Which of 10 crystals of four elements has a minimum direct gap of 1.041 eV, within 0.100 eV? We calculate the minimum direct gap candidate by candidate with r2SCAN in VASP.

For each candidate we already know the mean atomic mass, given below:

\begin{tabular}{lr}
\hline
candidate & mean atomic mass (u) \\
\hline
AlCdSbSe (R3m) & 85 \\
Ge8Te3Se2S3 (C2/m) & 76 \\
Al2Ga3InAs6 (Cm) & 69 \\
Zn2BeSeS2 (Imm2) & 47 \\
Li2ScInS4 (P222\_1) & 38 \\
KAgSb2S4 (C2) & 65 \\
CsPbICl2 (P4/mmm) & 108 \\
Zn4CdSe3S2 (R3m) & 67 \\
LaYAl2O6 (P2\_1/c) & 38 \\
ZnAu2SiS4 (I-42m) & 77 \\
\hline
\end{tabular}

Among crystals of four elements, a higher mean atomic mass has mostly gone together with a smaller minimum direct gap in earlier results, and the search makes use of this. The search opens with Li2ScInS4. Its minimum direct gap is 3.138 eV. Since the result is too high, we go to a higher mean atomic mass: Ge8Te3Se2S3, at 76 u, gives 0.278 eV. Since the result is too low, we go to a lower mean atomic mass: KAgSb2S4, at 65 u, gives 1.193 eV. A straight line through the last two results puts the target at a mean atomic mass of about 67 u. Among the remaining candidates Zn4CdSe3S2 comes nearest (67 u), and it gives 1.788 eV. The result for Zn4CdSe3S2 moves away from the target, against the rule of thumb. The mean atomic mass is not all that counts. We continue the search. To lower the result, we pick Al2Ga3InAs6, whose mean atomic mass is higher at 69 u. The calculation gives 0.990 eV. That is within the tolerance, so the search has found its crystal.